### Crystals of space group I-4 that contain oxygen: identification of a crystal with a specified band gap

Among 8 crystals of space group I-4 that contain oxygen, a crystal with a band gap of 6.9 eV, within 0.1 eV, was sought. The band gap was calculated for one candidate at a time with PBEsol in Quantum ESPRESSO 7.5. The calculations used crystal structures that had been relaxed with PBE. The candidates and their known values of mean atomic mass are given in the table below.

```
candidate  mean atomic mass (u)
SiO2                       20.0
SnSiO4                     35.1
ZrHfSi2O8                  37.8
SrCaWMoO8                  44.6
ZrHfTi2O8                  41.1
BaSrCuWO6                  56.8
BeSO4                      17.5
AlNO4                      17.5
```

Earlier results for crystals of space group I-4 that contain oxygen show that those with a higher mean atomic mass mostly have a smaller band gap. This trend guided the choice of candidates. The search starts with SrCaWMoO8, which gives 3.7 eV. Since the value falls short of the target, SiO2 was taken next because of its lower mean atomic mass of 20.0 u. The result is 5.7 eV. The value lies below the target. BeSO4, whose mean atomic mass is lower at 17.5 u, was calculated next and gives 6.9 eV. This crystal meets the criterion, and the search stops here.